### In search of the right thickness of a film with (010) faces: the mean nearest-neighbour distance of MgZn2O3 (Imm2)

Calculations with rigid-ion Morse, performed in LAMMPS 22 Jul 2025, are used to locate the thickness of a film with (010) faces at which MgZn2O3 (Imm2) has a mean nearest-neighbour distance of 1.9142 Å, within 0.0020 Å. Calculations are available only at the following settings: 4.9, 9.8, 14.7 and 19.6 Å.

A first calculation at 19.6 Å yields 1.9497 Å.

With the extreme setting of the first run giving too high a result, every remaining candidate lay on a single side of it. Of these, 14.7 Å was tried next, and the calculation returned 1.9443 Å.

The change was in the right sense but too small, and the search proceeds further, to 9.8 Å, where the result is 1.9331 Å.

The last step went the right way but not far enough, so the next run is at 4.9 Å, further on. It gives 1.9133 Å.

With this result inside the tolerance, the search is complete after four runs.